### Selecting from crystals that contain titanium by density of states near the Fermi level

The aim is to find, among 10 crystals that contain titanium, a crystal whose density of states near the Fermi level is 0.16 states/eV per atom within 0.03 states/eV per atom. Each candidate is calculated in turn with PBE in VASP 6.6.1.

Each candidate's mean nearest-neighbour distance is known from earlier calculations and appears in the following table.

| candidate | structure | mean nearest-neighbour distance (Å) |
|---|---|---|
| HfTiNi2Si4 | Pm | 2.43 |
| Ti2Ag | P6_3/mmc | 2.73 |
| TiB2 | P6/mmm | 1.96 |
| TiOF | R-3m | 2.11 |
| LaTiSi2 | Pmc2_1 | 2.61 |
| TiTaSi4 | Amm2 | 2.52 |
| Hf2TiTaN4 | P2/m | 2.21 |
| Ti2NbAl5 | Pmm2 | 2.76 |
| TiTaCu2 | P-6m2 | 2.76 |
| TiAlCoPt | P4mm | 2.60 |

Earlier results for crystals that contain titanium show that those with a larger mean nearest-neighbour distance mostly have a higher density of states near the Fermi level, and this guides the choice.

The first calculation, for Hf2TiTaN4, gives 0.39 states/eV per atom. Too high, so the search moves to a smaller mean nearest-neighbour distance. TiB2, at 1.96 Å, gives 0.14 states/eV per atom. It is therefore the crystal that was sought, and no further candidates need checking.